# Search among crystals of space group Pmm2 that contain sulfur for a crystal with a set mean nearest-neighbour distance

Among 13 crystals of space group Pmm2 that contain sulfur, a crystal with a mean nearest-neighbour distance of 2.4314 Å, within 0.0200 Å, is sought. Candidates are calculated one after the other with rev-vdW-DF2 in VASP. Known values of the mean atomic mass are available for every candidate, as listed here.

| candidate | mean atomic mass (u) |
|---|---|
| TiMo3Se4S4 | 64.99 |
| FeSbSO2 | 48.33 |
| TiSiS2 | 35.02 |
| W2Se3S | 106.11 |
| Sn4TeSeS2 | 93.19 |
| ReWMo2S8 | 68.20 |
| Cr2SBr2O | 51.98 |
| NbW3S8 | 75.08 |
| ZnGeCS | 45.52 |
| TiTa2MoS8 | 63.52 |
| ReMo3S8 | 60.88 |
| CrGaS2I2 | 73.27 |
| Cr2SI2O | 67.64 |

The selection is guided by a trend seen in earlier results for crystals of space group Pmm2 that contain sulfur: where the mean atomic mass is higher, the mean nearest-neighbour distance is mostly larger as well.

A first calculation was made for CrGaS2I2, giving 2.5258 Å. The last result lies above the target, which points to a crystal with a lower mean atomic mass. TiTa2MoS8, at 63.52 u, produces 2.4441 Å. The result matches the target, 2.4314 Å, and this crystal is accepted. The search is completed after two runs.